Out of 15 crystals that contain copper, the aim was to find one with a formation energy of -0.36 eV/atom, allowing 0.06 eV/atom. Candidates were calculated one after another with PBEsol in VASP. The mean nearest-neighbour distance of each candidate was already known from earlier calculations and is listed below.

| candidate | structure | mean nearest-neighbour distance (Å) |
|---|---|---|
| Ca2Cu3O5 | Immm | 2.02 |
| CdCu3O4 | Pm | 1.94 |
| Cu4SiGeS6 | P1 | 2.20 |
| CoNi2Cu2Pt | P3m1 | 2.47 |
| KCu4S3 | P4/mmm | 2.42 |
| Cd2Cu2SeS3 | Cm | 2.32 |
| TiCdCu2Te4 | I-42m | 2.60 |
| Cu2P2O7 | C2/m | 1.60 |
| Ta2CuRu | P4mm | 2.64 |
| Cu8Se3S5 | P3m1 | 2.24 |
| ZrCuSn2 | P4/nmm | 2.79 |
| AlNiCu | Imma | 2.46 |
| Cd2Cu3Se2S3 | R3m | 2.34 |
| Zr3Cu4Pd | Im-3m | 2.74 |
| CuAgPt2 | P4/mmm | 2.72 |

For crystals that contain copper, earlier results indicated that a larger mean nearest-neighbour distance mostly went with a higher formation energy. We used this to choose among the candidates. A first run was made for CdCu3O4, giving -0.58 eV/atom. The value lay below the target, so the search moved to a larger mean nearest-neighbour distance. For Ca2Cu3O5, with 2.02 Å, the calculation gave -1.57 eV/atom. The rule of thumb failed for Ca2Cu3O5, whose result moved away from the target. Since mean nearest-neighbour distance evidently did not settle the matter alone, we carried on. Since the value was below the target, the search moved to a larger mean nearest-neighbour distance with ZrCuSn2, at 2.79 Å, which gave -0.40 eV/atom. With the value inside the tolerance around the target of -0.36 eV/atom, this crystal was the answer, found after three runs.